**On the share of Au replaced by Mg required for a chosen lattice parameter c in AgAu2Pd (P2/m)**

The aim is to find the share of Au replaced by Mg at which AgAu2Pd (P2/m) has a lattice parameter c of 4.93 Å, to within 0.01 Å. Each run uses EAM in LAMMPS 22 Jul 2025. Only the settings 0, 6.25, 12.5 and 25 % can be computed.

Run one is made at 6.25 % and gives 4.95 Å. A second point is needed, as the first is too high and says nothing about the trend. At 0 % the value is 4.93 Å. The target was 4.93 Å. This result is within the tolerance, so no further run is needed.